**Target density for InS (R-3m) and the share of S replaced by Se that yields it**

Target: a density of 4.50 g/cm³ for InS (R-3m), within 0.04 g/cm³. The share of S replaced by Se is varied. Runs use MACE-MPA-0+D3(BJ) in MACE. Runs are available only at 0, 12.5, 62.5, 87.5 and 100 %.

At 100 %, the first run gives 5.30 g/cm³. Since the first value was too high and came from an end setting, the search can only move one way. It moves to 62.5 %, which gives 5.02 g/cm³. The last step went the right way, but not far enough. The next run is at 12.5 %, further on. It gives 4.61 g/cm³. Still short of the target, in the right direction. The next run is at 0 %, giving 4.50 g/cm³. This meets the target of 4.50 g/cm³. No further runs.